### Searching films that contain tin for a given electron affinity

The search covers 10 films that contain tin and seeks an electron affinity of 3.20 eV, within 0.10 eV. Each step is one PBE calculation in SIESTA. Known band gaps of the candidates, from earlier calculations:

```
candidate        crystal structure                     film  band gap (eV)
Si2Sn(11-20)                  P3m1          6.2 Å, H-capped           1.52
Ge2SnTe3(11-20)                  –  13 Å, Sn at the surface           0.23
MgSnTeC(11-20)                 R3m                    7.8 Å           0.23
SiGe3Sn2(010)                   Cm          6.4 Å, H-capped           1.30
Mg2Sn(111)            antifluorite                    7.9 Å           0.49
ZnSnSbAs(110)                    –   9 Å, As at the surface           0.24
SnPb2S3(110)                I4/mmm                    8.9 Å           0.75
Sr2ZrSnO6(100)                I4/m                    5.8 Å           3.06
TiSnSe4(110)                  Imma                   10.6 Å           0.44
HfSnS4(110)                      –    8 Å, S at the surface           0.74
```

Since earlier results for films that contain tin mostly pair a larger band gap with a smaller electron affinity, the search is guided by the band gap. SiGe3Sn2(010) is calculated first and gives 3.36 eV. The value exceeds the target, so the choice moves to a larger band gap. Si2Sn(11-20) (1.52 eV) gives 3.24 eV. This is the crystal sought, and the search stops here after two runs.